**Progress on finding the biaxial strain in the (010) plane that gives Ga8GeSnO16 (P-1) the wanted mean nearest-neighbour distance**

At what biaxial strain in the (010) plane does the mean nearest-neighbour distance of Ga8GeSnO16 (P-1) come to 1.8736 Å, within 0.0010 Å? To answer this, we ran calculations with MACE-MPA-0+D3(BJ) in MACE 0.3.16 at a sequence of settings. Only the settings -3, -2, -1 and 0 % were available for runs, and no values between them have been computed.

The search opened with a run at 0 %, which gave 1.8809 Å.

Since stretching a crystal usually moves its atoms apart, and the value found so far was too high, the search shifted to -1 %, where the result was 1.8735 Å.

This lies within the tolerance, so the search ended here after two runs.

Exactly 1.8736 Å would, on interpolating between the runs, be reached at about -0.99 %.